At which thickness of a film with (11-20) faces does the electron affinity of AlBN2 (P3m1) reach 2.26 eV, within 0.02 eV? This is answered with r2SCAN+rVV10 calculations in VASP. The crystal structures had been relaxed with PBEsol before these calculations. The accessible settings are limited to 4.3, 5.7, 7.1 and 8.6 Å, and no intermediate values can be run.

The search starts at 7.1 Å, which gives 2.31 eV. Too high so far. With only one run the direction is unknown, so 8.6 Å is tried next and gives 2.25 eV. This is within the tolerance of the target, and the search ends.